Calculations with PBE in VASP 6.6.1 are used to find the pressure at which the volume per atom of AlIr (CsCl type) equals 13.556 Å³ to within 0.020 Å³. Within this work, runs are possible at 0, 2, 4, 6 and 8 GPa and at no other settings.

Starting at 2 GPa, the calculation gives 13.600 Å³. It is known that pressure lowers the volume per atom. With the present value too high, the next run therefore uses 6 GPa, which yields 13.383 Å³.

Choosing 4 GPa, which lies between 2 GPa and 6 GPa, where the target is bracketed, gives 13.489 Å³. The search ends without a match. Between 2 GPa and 4 GPa, which are neighbours among the available settings, the result passes the target of 13.556 Å³, yet both values stay outside the tolerance. Of the two, 2 GPa comes closest, at 13.600 Å³, and linear interpolation places the target near 2.8 GPa.